The task is to find which of 12 crystals of four elements has a volume per atom of 16.33 Å³, within 0.60 Å³. The volume per atom is calculated for one candidate at a time, with PBE in VASP 6.6.1. The candidates and their known mean atomic mass are listed below.

| candidate | mean atomic mass (u) |
|---|---|
| Zn4Cr4Ni3Pt (Amm2) | 70 |
| Sr2LaTaN4 (C2/m) | 69 |
| ZnCdPBr (Cm) | 72 |
| B4AsPN2 (P3m1) | 22 |
| Hf4SiGe3O16 (P-43m) | 51 |
| K2NaFeF6 (Fm-3m) | 27 |
| MnFe2Co8Ni (Cmm2) | 58 |
| La2InAgAu4 (R-3m) | 161 |
| Ti3Ni3SiGe2 (P-62m) | 55 |
| Pd2Pt2SiGe3 (I4mm) | 106 |
| LiGe2BiO6 (P4/mmm) | 46 |
| V2MnGa2Ni3 (Pn-3m) | 59 |

Within crystals of four elements, the volume per atom is mostly larger where the mean atomic mass is higher. This rule from earlier results directs the search.

The first candidate is B4AsPN2. Its volume per atom comes out as 9.36 Å³. This is below the target. The next crystal is Sr2LaTaN4, whose mean atomic mass of 69 u is higher. It gives 15.95 Å³. The tolerance is met. The search ends after two runs.